Task: find the share of Bi replaced by Sb at which the ionisation energy of Bi2TeSe2 (single layer) reaches 5.897 eV, within 0.020 eV. Each run calculates the ionisation energy with WC in SIESTA. Geometries were relaxed with PBE in a preceding step. Each run must use one of the following settings: 0, 25, 50, 75 and 100 %.

Starting at 0 %, the result is 6.084 eV.
The first run was made at an end of the range, and its value exceeds the target. This leaves settings on one side only, and 50 %, run next, gives 5.792 eV.
Drawing a straight line through the last two runs puts the target at about 32 %. The run at 25 %, nearest to it, gives 5.890 eV.
The tolerance is met, which completes the search after three runs.